# Search over biaxial strain in the (010) plane for a target volume per atom in GaInN2 (Cm)

Calculations with PBEsol in VASP determine at which biaxial strain in the (010) plane the volume per atom of GaInN2 (Cm) comes to 13.744 Å³ within 0.030 Å³. The available settings are limited to -1.2, 0, +1.2 and +2.4 %.

The search begins at -1.2 %, which gives 13.117 Å³.
We know that stretching a crystal usually gives it more volume. As the present value is too low, the search continues with +1.2 % and obtains 13.511 Å³.
From a straight line through the two most recent runs, the target lies at roughly +2.6 %. At +2.4 %, the closest available setting, we find 13.727 Å³.
The search therefore ends after three runs, since the result falls within the tolerance.